PtSn (NiAs type): finding the right strain along [11-20] under uniaxial stress for a target uniaxial stress

Take PtSn (NiAs type). Which strain along [11-20] under uniaxial stress gives it a uniaxial stress of 0.55 GPa, to within 0.10 GPa? We'll find out by running PBEsol in SIESTA. The choices are -2, -1, +1 and +2 %. Those are the only settings we can run.

The first run is at +2 %, and it gives 1.26 GPa. Our value is too high. Because more stretching needs more tensile stress, the next step is +1 %. It gives 0.51 GPa. Target met. At +1 % the result is 0.51 GPa, after two runs in total. Interpolated between the runs, the setting for exactly 0.55 GPa is about +1.05 %.